Here we search 10 crystals that contain oxygen for one with a bulk modulus of 73 GPa, accepting a deviation of 3 GPa. The calculations, made one candidate at a time, use PBEsol in VASP.

Earlier calculations have already given the formation energy of every candidate. These values are collected in the following table.

```
candidate   structure  formation energy (eV/atom)
NiSb2O6         P-31m                      -1.257
ScAlGaBiO6         R3                      -2.440
CsCdAs3O6          R3                      -1.306
Sc2AsPO8        I-4m2                      -2.672
SrAgO2         P4/mmm                      -1.584
RbNbO3           Amm2                      -2.580
PbGeO3           C2/m                      -1.432
LuYO3            C2/m                      -3.609
YTaSiGeO8       I-4m2                      -2.770
MgZn2CdO4        P3m1                      -1.645
```

For crystals that contain oxygen, earlier results suggest a simple rule: where the formation energy is higher, the bulk modulus is mostly lower. We let this rule guide the search.

We begin with CsCdAs3O6. Its bulk modulus comes out as 26 GPa.

Because this is too low, the next run is for MgZn2CdO4, a crystal with a lower formation energy (-1.645 eV/atom). It yields 126 GPa.

Assuming a straight line through the two most recent points, the target should correspond to a formation energy of about -1.465 eV/atom. We therefore calculate PbGeO3, whose formation energy of -1.432 eV/atom is closest, and obtain 78 GPa.

At this point the search has no crystal to propose. With 73 GPa as the goal, the results so far and the rule we followed indicate a formation energy between -1.432 eV/atom and -1.306 eV/atom for the wanted crystal. None of the remaining candidates has a value in that range. For reference, the closest result was that of PbGeO3, at 78 GPa.